### Finding the biaxial strain in the (001) plane that gives CdHg4Te5 (I-4m2) the wanted density

To find the biaxial strain in the (001) plane that brings the density of CdHg4Te5 (I-4m2) to 7.05 g/cm³, within a tolerance of 0.01 g/cm³, a sequence of PET-OMat-S calculations was run with UPET 0.3.1. Only the settings -3.6, -2.4, -1.2 and 0 % are accessible to the calculations, which restricts the comparison to these points.

Starting at 0 %, one obtains 6.98 g/cm³. The result so far was too low, and since stretching a crystal usually lowers its density, the next run used −2.4 %, which gave 7.12 g/cm³. On a linear estimate the target lies at about −1.2 %, and at −1.2 %, the nearest setting available, one obtains 7.05 g/cm³. Since this meets the target of 7.05 g/cm³ within the tolerance, the search ended here, having required three runs in all.